Screening crystals that contain selenium for a target shear modulus

Among 12 crystals that contain selenium, we seek one with a shear modulus of 53.19 GPa (within 2.00 GPa). Candidates are calculated singly, with PET-OMAD-S in UPET, until one meets this. Previous calculations provide the volume per atom of each candidate, and the table below gathers them together.

```
candidate          volume per atom (Å³)
Ge4SnTe2Se3 (R3m)                 24.48
Ge2TeSe (Pm)                      24.66
Rb4TiSe4 (P-43m)                  35.37
Hg5Se4S (R3m)                     28.11
Mg6SeS5 (P-62m)                   17.98
Mg6WSeO12 (R-3)                   10.55
Ba4TeSe3 (Pm-3m)                  37.11
Pb2SeS (C2/m)                     27.05
In3Ag3TeSe5 (Cm)                  22.43
BaSe (rock salt)                  35.31
Tl3SbSe3 (R3m)                    28.84
MgZnSe2 (R3m)                     24.22
```

Within crystals that contain selenium, earlier calculations suggest that a larger volume per atom usually comes with a lower shear modulus. That tendency guides which candidate is tried next. Starting with Ge2TeSe, we obtain a shear modulus of 24.09 GPa. Since the value falls short of the target, the next candidate should have a smaller volume per atom. This is Mg6WSeO12, at 10.55 Å³, which yields 75.23 GPa. Assuming a straight line through the last two results gives an estimated volume per atom of 16.63 Å³. Of the candidates still open, Mg6SeS5, with 17.98 Å³, is closest. It gives 40.83 GPa. This brings the search to a close after three runs. The target was 53.19 GPa, and the results indicate that the wanted crystal should have a volume per atom between 10.55 Å³ and 17.98 Å³. Since no untried candidate lies between these values, nothing further is computed. The best approach came from Mg6SeS5, at 40.83 GPa.